Finding the pressure that gives Al (fcc) a chosen phonon-limited resistivity at 300 K

This search uses PBEsol in the unnamed plane-wave code to find the pressure at which Al (fcc) reaches a phonon-limited resistivity at 300 K of 1.31 μΩ cm within 0.04 μΩ cm. Keep in mind that the search is limited to the settings 0, 5, 10, 15 and 20 GPa, because runs can only be carried out at these.

We begin at 0 GPa and obtain 2.33 μΩ cm. With the starting setting at one extreme and its result too high, the remaining options all lay in one direction. Following that direction, 5 GPa was run next and gave 1.97 μΩ cm. Assuming the result changes linearly through the last two runs, the target lies at about 14.2 GPa. Using the nearest possible setting, 15 GPa, we obtain 1.43 μΩ cm. Since the last step helped but did not reach the target, we take 20 GPa, further along, and get 1.23 μΩ cm. The search ends without a setting that meets the target. The target of 1.31 μΩ cm lies between the results for 15 GPa and 20 GPa, which are neighbouring settings, but neither result is within the tolerance. The closer of the two is 20 GPa, with 1.23 μΩ cm. A straight line between the two results reaches the target at about 18.0 GPa.